At which biaxial strain in the (110) plane does the mean nearest-neighbour distance of GaCo (CsCl type) come to 2.4915 Å, within 0.0010 Å? To answer this, SevenNet-0 calculations are run in SevenNet 0.13.0 at several settings. Calculations are possible at 0, +1, +2 and +3 %. Settings in between these values are not covered.

The starting point is 0 %, and the result there is 2.4957 Å. The first run used the setting at one end of the available range, and its result was too high. Only settings on one side of it remain, so the next run uses +2 %, which gives 2.4822 Å.

A straight line through the last two runs reaches the target at about +0.6 %. The nearest available setting is +1 %, which gives 2.4888 Å. The target of 2.4915 Å lies between the results for 0 % and +1 %, which are neighbouring settings, but neither result is within the tolerance. The closest is +1 %, with 2.4888 Å. A straight line between the two results reaches the target at about +0.6 %.